### Ti2O3 (R-3m): adjusting pressure to reach a given band gap

The question is which pressure gives Ti2O3 (R-3m) a band gap of 0.52 eV, allowing a deviation of 0.01 eV. I answer it with FLEUR, at the WC level. The structures used here had been relaxed beforehand with PBE, not with the method of the calculations themselves. Only the settings 0, 1.5, 3 and 6 GPa are open to calculation.

A first calculation at 3 GPa yields 0.49 eV.

That is too low, and one run does not show which way to go, so I make a second run at 6 GPa. It gives 0.34 eV.

The step took the value further from the target, so I move to 0 GPa on the other side and obtain 0.54 eV.

I choose 1.5 GPa next, a setting between 0 GPa and 3 GPa, whose results enclose the target. It yields 0.52 eV.

This meets the target of 0.52 eV within the tolerance, so no further run is needed.